The question is at which share of Cl replaced by Br the band gap of Cs6Cl4O (R-3c) reaches 2.212 eV. A tolerance of 0.020 eV is allowed. Calculations with PBE in CP2K 2026.2 answer it. All structures had been relaxed with PBEsol before this step. The available settings are 0, 25, 62.5, 75 and 100 %. No others can be used.

The first run is at 100 %. It gives 2.067 eV. An extreme setting was tried first. The value there is too low. Only one direction is left open. Setting 75 % is run next. It yields 2.073 eV. The value moved toward the target but fell short of it. We go further, to 62.5 %. The result is 2.164 eV. The last step went the right way but not far enough. So the next run is at 0 %, further on. It gives 2.286 eV. Draw a straight line through the last two points. It meets the target near 38 %. At 25 %, the closest setting, we get 2.271 eV. The settings 25 % and 62.5 % are neighbours. The target 2.212 eV lies between their results. Neither result is within the tolerance. The closest is 62.5 %, with 2.164 eV. A straight line between the two results reaches the target at about 46 %.

All runs from the steps above are collected below in the order in which they were made.

```
share replaced (%)  band gap (eV)
100                         2.067
75                          2.073
62.5                        2.164
0                           2.286
25                          2.271
```